### Tuning the volume per atom of HfNbO4 (P-4m2) through the strain along [001] under uniaxial stress

This section searches for the strain along [001] under uniaxial stress at which HfNbO4 (P-4m2) has a volume per atom of 11.04 Å³, within 0.01 Å³. The runs use PET-OMat-S in UPET 0.3.1. Results are available for -1, 0, +1 and +2 %, and nowhere in between.

The search opens with a run at 0 %, which gives 11.12 Å³.

So far the result is too high, and stretching a crystal usually gives it more volume. This points to −1 % as the next setting. It gives 11.03 Å³. With the target of 11.04 Å³ met within the tolerance, the search ends.